**Screening films with (100) faces that contain germanium by work function**

The task was to find, among 11 films with (100) faces that contain germanium, one whose work function was 4.10 eV within 0.03 eV. Candidates were calculated one at a time with PBEsol in Quantum ESPRESSO 7.5. Earlier calculations had given the mean nearest-neighbour distance for every candidate, as listed below.

| candidate | crystal structure | film | mean nearest-neighbour distance (Å) |
|---|---|---|---|
| LaCoAgGe2(100) | I-4m2 | 6.3 Å | 2.54 |
| NiPtGe2(100) | Pmn2_1 | 7.2 Å | 2.38 |
| Nb2GeAsP2(100) | – | 8 Å, Ge at the surface | 2.41 |
| MnAlGe(100) | P4/nmm | 9.6 Å | 2.47 |
| ZrPtGe2(100) | Pmn2_1 | 8.2 Å | 2.59 |
| NiPdGe2(100) | Pmn2_1 | 5.3 Å | 2.35 |
| CaPd2Ge2(100) | I4/mmm | 4.3 Å | 2.53 |
| WMoSi2Ge2(100) | C2/m | 16.0 Å | 2.60 |
| TiPtGe2(100) | Pmn2_1 | 7.4 Å | 2.52 |
| NiGe(100) | Pnma | 10.6 Å | 2.34 |
| Cu2GeSe3(100) | Imm2 | 8.0 Å | 2.35 |

The choice was guided by earlier results for films with (100) faces that contain germanium: a larger mean nearest-neighbour distance mostly went with a smaller work function.

1. The search began with LaCoAgGe2(100), at 3.82 eV.
2. To bring the value up, we picked MnAlGe(100), with a smaller mean nearest-neighbour distance of 2.47 Å, and obtained 4.64 eV.
3. A linear estimate from the last two results gave a mean nearest-neighbour distance of about 2.52 Å. The closest remaining candidate was TiPtGe2(100) (2.52 Å), which gave 4.47 eV.
4. The value exceeded the target, so we moved to a larger mean nearest-neighbour distance and took CaPd2Ge2(100) (2.53 Å), which gave 4.09 eV.

With this result the crystal was identified, and the search was complete.